Calculations with PBE in VASP are used to find the share of S replaced by Te that brings the volume per atom of SnPb3S4 (P4/mmm) to 31.03 Å³ within 0.40 Å³. Only the following settings can be evaluated: 0, 25, 50, 75 and 100 %.

The starting point is 25 %. The result there is 28.67 Å³.

Since the result falls short of the target and the direction is not yet known, a further run is made at 50 %, giving 31.06 Å³. The result agrees with the target of 31.03 Å³ within the tolerance, so no further runs are needed.